This search looked among 9 crystals that contain zinc for one with a band gap of 2.04 eV, within 0.08 eV. Candidates were calculated one after another using vdW-DF3-opt1 in Quantum ESPRESSO 7.5. The crystal structures had been relaxed with r2SCAN before these calculations. The mean atomic mass of every candidate was already known and is listed below.

| candidate | structure | mean atomic mass (u) |
|---|---|---|
| MgZnTe2 | R3m | 86.22 |
| ZnCu2GeSe2S2 | Pmn2_1 | 60.90 |
| ZnS | R3m | 48.72 |
| ZnCu2PbSe4 | I-42m | 89.44 |
| MgZnS2 | R3m | 38.45 |
| ZnSnP2 | I-42d | 61.51 |
| ZnCu2GeSe4 | I-42m | 72.62 |
| HfZnCu2Se4 | I-42m | 85.86 |
| MgZnSe2 | R3m | 61.91 |

Among crystals that contain zinc, a higher mean atomic mass mostly went with a smaller band gap in earlier results, and the search made use of this.

The first calculation, for ZnCu2GeSe4, gave a band gap of 0.00 eV.

This was too low, so a crystal with a lower mean atomic mass came next: ZnS, with a mean atomic mass of 48.72 u. It gave 1.99 eV.

The value was within the tolerance, so this crystal was taken as the result of the search.